Target: a band gap of 1.66 eV (tolerance 0.01 eV) for ZnSiAs2 (I-42d), to be reached by adjusting the biaxial strain in the (100) plane. Method HSE06@PBE, code GPAW 26.7.0. The structures used here come from an earlier relaxation with PBEsol. Runs are possible at -3, -2, -1 and 0 % only.

A first calculation at 0 % yields 1.75 eV.

Because the first run sat at the edge of the range and its value was too high, the search can only move in one direction. -2 % is next and yields 1.56 eV.

From the last two runs, a linear estimate gives roughly -0.9 %. The closest setting that can be used is -1 %. It yields 1.66 eV.

That meets the target of 1.66 eV. Search complete.

The runs are summarized below in the order in which they were performed.

```
strain (%)  band gap (eV)
0                    1.75
-2                   1.56
-1                   1.66
```